Which of 11 crystals that contain germanium has a shear modulus of 55 GPa, within 2 GPa? We calculate shear modulus for one candidate at a time, at the PET-OMat-S level with UPET. Earlier calculations give the volume per atom of each candidate, as listed below.

<table>
<tr><th>candidate</th><th>structure</th><th>volume per atom (Å³)</th></tr>
<tr><td>Lu2GeTe</td><td>I-42d</td><td>36.024</td></tr>
<tr><td>RuMoSi3Ge</td><td>P4mm</td><td>13.921</td></tr>
<tr><td>Co3Ge2SeS</td><td>R3m</td><td>14.474</td></tr>
<tr><td>Fe5NiGeSn</td><td>Amm2</td><td>12.918</td></tr>
<tr><td>Si4Ge4SnC</td><td>R3m</td><td>20.815</td></tr>
<tr><td>Cr4GeS8</td><td>F-43m</td><td>16.289</td></tr>
<tr><td>MgMn6Ge3Sn3</td><td>P-6m2</td><td>16.126</td></tr>
<tr><td>Li18Si5Ge3</td><td>P3m1</td><td>15.144</td></tr>
<tr><td>RuGe2</td><td>fluorite</td><td>17.480</td></tr>
<tr><td>Pd3Pt2Ge2Sn3</td><td>P3m1</td><td>20.798</td></tr>
<tr><td>Pd4SiGe3</td><td>R3</td><td>15.788</td></tr>
</table>

For crystals that contain germanium, earlier results show that a larger volume per atom mostly goes with a lower shear modulus. This trend guides the choice of the next candidate.

The calculation for Li18Si5Ge3 comes first and returns 28 GPa. A smaller volume per atom is needed, and RuMoSi3Ge (13.921 Å³) is calculated next, returning 58 GPa. Since the value is too high, Co3Ge2SeS is tried next, having a larger volume per atom of 14.474 Å³. It yields 53 GPa. Since this agrees with the target of 55 GPa, the search ends with this crystal.